Calculations with PBEsol in VASP 6.6.1 are used to determine the biaxial strain in the (100) plane at which the density of Cu2SiSe3 (Cc) equals 5.14 g/cm³, within 0.02 g/cm³. Calculations can be carried out at the following settings only: 0, +1.5, +3 and +4.5 %.

A first run is made at +1.5 %, and a value of 5.23 g/cm³ is obtained.

The next setting is fixed by the observation that stretching a crystal usually lowers its density. As the present value is too high, the run is made at +3 %. It gives 5.13 g/cm³.

The target of 5.14 g/cm³ is thus met within the tolerance, and the search is complete after two runs.